The question is which thickness of a hydrogen-capped film with (10-10) faces gives SiC (wurtzite) a band gap of 2.835 eV, within 0.040 eV. Runs at several settings with PBEsol in VASP answer it. For reference, the available settings are 5.3, 8, 10.7 and 13.3 Å, and no others.

Starting at 10.7 Å, the calculation gives 2.579 eV. Since the result is too low and the direction is not yet known, the next run is at 8 Å. It yields 2.810 eV. The value is now close enough to 2.835 eV, and the search ends after two runs.